A crystal with a set Debye temperature among crystals of space group Pm-3m

The aim is to find, among 9 crystals of space group Pm-3m, one with a Debye temperature of 259.35 K, within 10.00 K. Candidates are calculated one by one with LDA in CP2K. The candidates and their known mean atomic masses:

<table>
<tr><th>candidate</th><th>mean atomic mass (u)</th></tr>
<tr><td>Cr3InN</td><td>56.96</td></tr>
<tr><td>SnPb3S4</td><td>108.57</td></tr>
<tr><td>Ti4C3N</td><td>30.19</td></tr>
<tr><td>Ca3AsCl3</td><td>43.07</td></tr>
<tr><td>ZnSn3S4</td><td>68.72</td></tr>
<tr><td>Ca3AsBr3</td><td>62.12</td></tr>
<tr><td>Cd3PbS4</td><td>84.08</td></tr>
<tr><td>Ti3CdC</td><td>53.60</td></tr>
<tr><td>Ca3AsI3</td><td>82.27</td></tr>
</table>

In earlier results for crystals of space group Pm-3m, those with a higher mean atomic mass mostly have a lower Debye temperature. The choice of candidate follows this trend.

1. The search starts with Ti4C3N, which gives 1005.99 K.
2. This is too high, so the next candidate has a higher mean atomic mass: Cd3PbS4, at 84.08 u. It gives 282.53 K.
3. The value exceeds the target, which points to a higher mean atomic mass. SnPb3S4, with 108.57 u, gives 253.22 K.

The search ends here. This crystal meets the target of 259.35 K.